The aim is the strain along [1-100] under uniaxial stress that brings the band gap of SiC (P6_3mc) to 2.036 eV, within 0.008 eV. Calculations with PBEsol in the unnamed plane-wave code answer this. Calculations are available only at 0, +0.8, +1.6 and +2.4 %.

At 0 %, the first run yields 2.117 eV. The first run used an extreme setting and gave a value above the target, so only settings on one side remain. The next is +0.8 %, which gives 2.077 eV. A linear estimate from the last two runs puts the target at about +1.62 %. The nearest setting available is +1.6 %, which gives 2.037 eV. This lies within tolerance, so the search stops after three runs.